The search covers 12 crystals that contain boron and seeks a minimum direct gap of 4.44 eV, within 0.10 eV. Each step is one r2SCAN+D3(BJ) calculation in VASP 6.6.1.

From earlier calculations, the candidates have the following volumes per atom:

| candidate | structure | volume per atom (Å³) |
|---|---|---|
| AlBAs2 | Pmm2 | 22.10 |
| GaB3PN3 | P3m1 | 13.08 |
| BSbN2 | R3 | 15.61 |
| AlGa2BP4 | Pmm2 | 21.50 |
| GaBAs2 | R3m | 17.91 |
| AlB5N6 | P-62m | 9.47 |
| Al2BP3 | P3m1 | 17.37 |
| BP | zinc blende | 11.49 |
| InB5P3N3 | Amm2 | 13.52 |
| AlBPN | R3m | 11.34 |
| AlBN2 | Pmm2 | 11.63 |
| AlB2N3 | R32 | 10.52 |

For crystals that contain boron, a larger volume per atom has mostly gone with a smaller minimum direct gap in earlier results, and the choice follows this.

The search starts with AlBPN, which gives 2.11 eV. Since the value is too low, the next candidate has a smaller volume per atom: AlB5N6, with 9.47 Å³. Result: 4.47 eV. With this result the target 4.44 eV is met, and this crystal is the answer.